**Screening crystals that contain antimony for a chosen band gap**

Which of 14 crystals that contain antimony has a band gap of 0.52 eV, within 0.04 eV? We calculate the band gap one candidate at a time with HSE06 in PySCF 2.15.1. Geometries were taken from an earlier relaxation with PBEsol. Each candidate's mean atomic mass is given here:

```
candidate,structure,mean atomic mass (u)
CsHgSb,P6_3/mmc,151.75
AlSb,wurtzite,74.37
B4Sb3As,P-43m,60.43
Al2SbAs,P3m1,62.66
ZnSnSb2,I-42d,106.90
B2SbAs,P-4m2,54.58
Al3SbAs2,P3m1,58.76
AlGa2Sb3,P3m1,88.62
Ga4Sb3As,I-42m,89.89
BiSbTe2Se2,Cm,123.98
KZnSb,P6_3mc,75.41
GaAlSb2,P3m1,85.06
K4AgAuSb2,C2/m,88.09
KSbF6,Fm-3m,34.36
```

We use a trend from earlier results for crystals that contain antimony: where the mean atomic mass is higher, the band gap is mostly smaller.

We start with KZnSb, which gives 0.89 eV. This is too high, so we pick a crystal with a higher mean atomic mass: GaAlSb2, at 85.06 u. It gives 0.75 eV. From the last two results, a straight line gives about 100.91 u for the mean atomic mass. We take ZnSnSb2 (106.90 u) and get 0.46 eV. A straight line through the last two results puts the target at a mean atomic mass of about 102.38 u. Of the remaining crystals, Ga4Sb3As comes nearest (89.89 u). It gives 0.65 eV. No crystal was found. The wanted mean atomic mass should fall between 89.89 u and 106.90 u, going by the results and the rule behind the search. None of the remaining candidates falls there. ZnSnSb2 came closest, with 0.46 eV. The target was 0.52 eV.